To find the biaxial strain in the (100) plane that brings the band gap of TiSnPb2O6 (Pmm2) to 1.874 eV (within 0.010 eV), I ran a series of revPBE calculations in SIESTA. For the structures I used PBE relaxations done in advance, with a different method from the one used here. The only settings I can do runs at are -1.5, -0.75, 0, +0.75 and +1.5 %.

First I tried -0.75 %. That gives 1.824 eV.

The value is below the target, and with a single point I can't tell the direction, so I tried -1.5 % next, which gives 1.881 eV.

That is within the tolerance, so I stopped there.

For exactly 1.874 eV, interpolation between the runs gives about -1.408 %.